## KZr2BiO6 (Pmm2): setting the lattice parameter c by pressure

Our goal here: a lattice parameter c of 4.218 Å for KZr2BiO6 (Pmm2), within 0.005 Å, by choosing the right pressure. All runs are done with PBE in VASP. The available settings are 0, 2.5, 5 and 10 GPa. Nothing in between can be computed.

We start at 0 GPa and get 4.252 Å.

The result so far is too high. Since pressure usually shortens the lattice parameters, the next run uses 2.5 GPa, which gives 4.216 Å. That falls within the tolerance, so the search is finished.